The target is a formation energy of -0.708 eV/atom, with a tolerance of 0.080 eV/atom. We compute candidates from 11 crystals of four elements one after the other, using SevenNet-0 in SevenNet 0.13.0.

For each candidate, the mean nearest-neighbour distance is known from earlier calculations. The table lists these values.

| candidate | structure | mean nearest-neighbour distance (Å) |
|---|---|---|
| Al3GaIn2N6 | P31m | 1.959 |
| Ti2VCN2 | P-3m1 | 2.109 |
| Na2PNO6 | Pm | 1.570 |
| CaLi4CdSn2 | R-3m | 2.839 |
| In4Sb2AsP | R3m | 2.691 |
| Co3RuSiGe | Pm | 2.365 |
| TiCoNiSi2 | I-4m2 | 2.345 |
| Y2AgAuO4 | P-6m2 | 2.127 |
| ZrHf6TiO16 | Amm2 | 2.018 |
| Cd2Hg2Te3Se | Pmm2 | 2.799 |
| PdPtSiGe | P2_1/m | 2.469 |

Earlier results indicate that, among crystals of four elements, the formation energy is mostly higher when the mean nearest-neighbour distance is larger. We let this guide the search. We start with PdPtSiGe. The calculation gives -0.571 eV/atom. To lower the result, we pick Co3RuSiGe, whose mean nearest-neighbour distance is smaller at 2.365 Å. The calculation gives -0.283 eV/atom. The rule of thumb fails for Co3RuSiGe, so more than the mean nearest-neighbour distance matters here. We go on with the search. To lower the result, we pick Ti2VCN2, whose mean nearest-neighbour distance is smaller at 2.109 Å. The calculation gives -1.249 eV/atom. A straight line through the last two results puts the target at a mean nearest-neighbour distance of about 2.252 Å. Among the remaining candidates TiCoNiSi2 comes nearest (2.345 Å), and it gives -0.653 eV/atom. This crystal is the one the search looks for, and the search ends after four runs.